### Search over biaxial strain in the (001) plane for a chosen density of MgCu2 (cubic Laves)

This section looks for the biaxial strain in the (001) plane that gives MgCu2 (cubic Laves) a density of 5.92 g/cm³, within 0.01 g/cm³. All runs use PET-OMAD-S in UPET. Calculations are available only at -2, -1, 0, +1 and +2 %.

The first run is at 0 %. It gives 6.03 g/cm³.
A result that is too high calls for a change of setting. The change is chosen because stretching a crystal usually lowers its density. +2 % is taken next. It yields 5.92 g/cm³.
The target of 5.92 g/cm³ is reached within the tolerance. The search ends after two runs.